We look for the strain along [001] under uniaxial stress that brings the density of WO3 (Pbcn) to 6.877 g/cm³, to within 0.005 g/cm³, with HSE06 calculations run in the unnamed plane-wave code. You can run the calculation at 0, +1.2, +2.4 and +3.6 %, but at no other setting.

The first run, at 0 %, gives 6.979 g/cm³. The current result is too high. Because stretching a crystal usually lowers its density, the step goes to +1.2 %. It gives 6.958 g/cm³. The step was in the right direction but fell short. Continuing to +3.6 % gives 6.880 g/cm³. That meets the target 6.877 g/cm³ within the tolerance. Search complete after three runs.

Below are the runs described above, in order of execution.

```
strain (%),density (g/cm³)
0,6.979
1.2,6.958
3.6,6.880
```